### Tuning the volume per atom of CoSi (P2_13) by biaxial strain in the (001) plane

The question is which biaxial strain in the (001) plane gives CoSi (P2_13) a volume per atom of 10.61 Å³, within 0.01 Å³. Runs at several settings with PET-OMAD-S in UPET 0.3.1 answer it. For reference, the available settings are -0.5, 0, +0.5 and +1 %, and no others.

We begin at 0 %, which gives 10.54 Å³.

It is known that stretching a crystal usually gives it more volume. With the current value too low, the next setting to try is +0.5 %, which yields 10.60 Å³.

With 10.60 Å³ at +0.5 %, the target is met.